Among 14 crystals of space group C2, I looked for one with a minimum direct gap of 6.331 eV within 0.300 eV, calculating the minimum direct gap with G0W0@PBE in VASP for one candidate at a time. Before these calculations, I had relaxed all structures with PBEsol.

The table below gives the known mean atomic mass of every candidate.

<table>
<tr><th>candidate</th><th>mean atomic mass (u)</th></tr>
<tr><td>SiGe2SnO8</td><td>35.0</td></tr>
<tr><td>YScSi2O7</td><td>27.5</td></tr>
<tr><td>B3BiO6</td><td>33.7</td></tr>
<tr><td>HfTiSe2S2</td><td>74.7</td></tr>
<tr><td>B3SbO6</td><td>25.0</td></tr>
<tr><td>HfSnSe2S2</td><td>86.5</td></tr>
<tr><td>TaNb3N4</td><td>64.5</td></tr>
<tr><td>Si2CO6</td><td>18.2</td></tr>
<tr><td>SnC3O8</td><td>23.6</td></tr>
<tr><td>Pb2CO6</td><td>58.0</td></tr>
<tr><td>Si3GeO8</td><td>23.7</td></tr>
<tr><td>Li4YTaO6</td><td>32.8</td></tr>
<tr><td>SnCO4</td><td>32.5</td></tr>
<tr><td>GeC3O8</td><td>19.7</td></tr>
</table>

For crystals of space group C2, previous results indicate that the minimum direct gap is mostly smaller when the mean atomic mass is higher. This guided my selection. The search opened with SnCO4, which yielded 3.274 eV. With the result too low, I selected Si2CO6, which has a lower mean atomic mass of 18.2 u. It yielded 9.448 eV. Drawing a straight line through the two most recent points, I expect the target at a mean atomic mass of roughly 25.4 u. I therefore calculated B3SbO6, whose mean atomic mass of 25.0 u is the closest left, and obtained 6.357 eV. This agrees with 6.331 eV within the tolerance, so no further candidates needed to be examined.